Screening crystals that contain selenium for a target density

Goal: among 11 crystals that contain selenium, find one with a density of 7.558 g/cm³ within 0.100 g/cm³. Each candidate is calculated in turn with r2SCAN using VASP 6.6.1. Listed below: the known mean atomic mass of all candidates.

| candidate | mean atomic mass (u) |
|---|---|
| CuAgHgSiSe4 (I-4) | 89.50 |
| AgAu3Se2 (R-3m) | 142.79 |
| ZrHfSi2Se8 (C222) | 79.80 |
| MnBeSe2 (P-4m2) | 55.47 |
| Ba2ZrTiSe6 (Fm-3m) | 88.76 |
| SnPbTeSe (R3m) | 133.12 |
| Ga4Cu2AsPSe4 (C222) | 68.98 |
| Mg2InAgSe4 (I-42m) | 73.40 |
| ZnSe (NiAs type) | 72.18 |
| Cd4Se3S (P4/mmm) | 89.83 |
| Ag2Se (antifluorite) | 98.24 |

Among crystals that contain selenium, earlier results show that a higher mean atomic mass mostly goes with a higher density, and the choice follows this.

The first candidate is CuAgHgSiSe4, and its density comes out as 6.165 g/cm³.

Below target, so the search moves to a higher mean atomic mass: Ag2Se at 98.24 u gives 7.498 g/cm³.

This crystal is the one sought, matching 7.558 g/cm³. The search ends after two runs.